Task: find the biaxial strain in the (001) plane at which the minimum direct gap of TiWO5 (Pmn2_1) reaches 1.965 eV, within 0.020 eV. Calculations use PBE in the unnamed code. Runs are possible at -1, -0.5, 0, +0.5 and +1 % only.

Start at 0 %. Result: 1.873 eV. The result falls short. A second setting is needed to see the slope. At -0.5 % we get 1.776 eV. The last two points, joined by a straight line, hit the target near +0.47 %. Next run: +0.5 %. Result: 1.966 eV. The result is close enough to 1.965 eV. The search ends here, after three runs.

The table gives every run described above, in order of execution.

```
strain (%)	minimum direct gap (eV)
0	1.873
-0.5	1.776
0.5	1.966
```